**Biaxial strain in the (100) plane required for a target volume per atom in ThPt2Si2 (I4/mmm)**

At which biaxial strain in the (100) plane does the volume per atom of ThPt2Si2 (I4/mmm) reach 17.32 Å³, within 0.03 Å³? Calculations with r2SCAN in the unnamed code answer this. The available settings are limited to -3.6, -2.4, -1.2 and 0 %.

The search starts at 0 %, which gives 17.96 Å³.

So far the value was too high. The next setting, -1.2 %, lies on the side indicated by the fact that stretching a crystal usually gives it more volume. Its result was 17.74 Å³.

By a straight line through the two latest values, the target lies at about -3.5 %. At -3.6 %, the nearest setting, the result is 17.32 Å³.

The target of 17.32 Å³ is met within the tolerance, and the search is complete.